**Which biaxial strain in the (010) plane gives Al2In2SeS3 (Pm) the in-plane stress we want?**

The task is to find the biaxial strain in the (010) plane at which Al2In2SeS3 (Pm) has an in-plane stress of -1.53 GPa, within 0.20 GPa. I use PBEsol in VASP for the calculations. Keep in mind that the calculations cover just -1.5, -0.75, +0.75 and +1.5 %. Values in between were not computed.

I begin with +1.5 %, which yields 1.40 GPa. With the value too high, I look at what we know: more stretching needs more tensile stress. This points me to -0.75 %, and that run gives -0.79 GPa. By a straight line through the two most recent points, the target lies at about -1.51 %. At -1.5 %, the closest setting I can use, I get -1.66 GPa. That is close enough to -1.53 GPa, and the search ends.